Searching films that contain tungsten for a target surface energy

Using VASP 6.6.1 with PBEsol, surface energy is calculated candidate by candidate to find which of 10 films that contain tungsten reaches 1.4 J/m² within 0.1 J/m². From earlier calculations, the mean nearest-neighbour distance of every candidate is already known and is given in the following table.

```
candidate,crystal structure,film,mean nearest-neighbour distance (Å)
W2Si3Ge(010),Amm2,6.9 Å,2.53
NbW4(110),I4/mmm,9.0 Å,2.67
TaWN2(11-20),P-6m2,4.3 Å,2.09
Ta2W(100),Fmmm,4.8 Å,2.63
HfWCN(11-20),P3m1,4.5 Å,2.07
WMoSi2Ge2(110),C2/m,6.0 Å,2.55
TaNbW2Mo2(010),Amm2,4.5 Å,2.60
TiWO4(100),Pmn2_1,8.5 Å,1.88
NbWSi4(010),P2_1/m,4.6 Å,2.54
TaWMo2Si8(010),Cmm2,7.9 Å,2.52
```

The choice of candidates relies on a trend from earlier results for films that contain tungsten: a larger mean nearest-neighbour distance mostly goes with a higher surface energy.

First in line is TaNbW2Mo2(010), with a surface energy of 3.0 J/m². Since the value is too high, HfWCN(11-20) is tried next, having a smaller mean nearest-neighbour distance of 2.07 Å. It yields 3.1 J/m². For HfWCN(11-20), the value departs from the target despite the guidance from mean nearest-neighbour distance. Other factors evidently matter, and the search goes on. Next is TiWO4(100), whose mean nearest-neighbour distance of 1.88 Å is smaller. Its result is 1.4 J/m². The result matches the target of 1.4 J/m², so this crystal is the one sought.